## The effective electron mass of crystals of space group Pm and a search for a set value

Which of 14 crystals of space group Pm has an effective electron mass of 0.09 mₑ, within 0.02 mₑ? We calculate the effective electron mass for one candidate at a time, using r2SCAN in VASP.

Below is the minimum direct gap of each candidate. These numbers are from earlier calculations.

| candidate | minimum direct gap (eV) |
|---|---|
| Al2In2SbAs3 | 0.8 |
| ZrSnPb2O6 | 3.1 |
| Rb4ZnHgCl8 | 3.5 |
| ZrGe2SnO6 | 3.2 |
| NaLiH2S2 | 3.9 |
| Si3Sn3N8 | 2.0 |
| La2In2N3F3 | 1.8 |
| YGaIn2N4 | 1.1 |
| Cd2Ag4GeSnS8 | 0.9 |
| HfSi7C8 | 2.2 |
| Ga2In2AsP3 | 0.7 |
| Al2In2BiAs3 | 0.3 |
| ZrHf2GeO8 | 4.6 |
| MgZnCd2O4 | 0.9 |

I used a trend from earlier results for crystals of space group Pm. In these, a larger minimum direct gap mostly comes with a larger effective electron mass.

For Si3Sn3N8, the first candidate, we get 0.31 mₑ.

This is too high. So we pick a crystal with a smaller minimum direct gap: Al2In2SbAs3, with 0.8 eV. It gives 0.07 mₑ.

This result is within the tolerance, so the search is over. This is the crystal we wanted.